Searching crystals of space group C2/m for a target longitudinal speed of sound

This section describes a search over 12 crystals of space group C2/m. The target is a longitudinal speed of sound of 6.0 km/s, with a tolerance of 0.2 km/s, and each longitudinal speed of sound is computed with PET-MAD-S 1.6 in UPET, one candidate at a time.

Each candidate's mean atomic mass is already available and is shown in the table.

| candidate | mean atomic mass (u) |
|---|---|
| Mg3Te2Se | 67.85 |
| Hf2SiGeO8 | 48.81 |
| HfGeN2 | 69.78 |
| Sn6Te2SeS3 | 95.22 |
| In5Ag2 | 112.83 |
| Si3Ge | 39.22 |
| Ta3Nb2C5 | 78.87 |
| SnPb3Te4 | 156.34 |
| TaNbC2 | 74.47 |
| Zr5TiN6 | 49.00 |
| BaW2O6 | 66.78 |
| Ta3NbC2 | 109.96 |

In crystals of space group C2/m, as earlier results show, the longitudinal speed of sound mostly decreases as the mean atomic mass becomes higher. This served as our guide in the search. Our first candidate, Ta3NbC2, gives a longitudinal speed of sound of 5.4 km/s. To bring the value up, we take Sn6Te2SeS3, which has a lower mean atomic mass (95.22 u). This gives 3.4 km/s. Here the result for Sn6Te2SeS3 went against the trend in mean atomic mass, moving away from the target. We take this into account and continue. To bring the value up, we take Si3Ge, which has a lower mean atomic mass (39.22 u). This gives 7.0 km/s. A straight-line estimate through the latest two results gives a mean atomic mass of about 54.78 u. Of the candidates not yet calculated, Zr5TiN6 lies nearest, at 49.00 u, and yields 7.5 km/s. Against expectation, Zr5TiN6 took us further from the target. The mean atomic mass is clearly not the only factor, so we keep searching. Since the value is too high, the next choice is Ta3Nb2C5, with a higher mean atomic mass of 78.87 u. Its result is 5.9 km/s. This crystal therefore meets the requirement, which completes the search after five runs.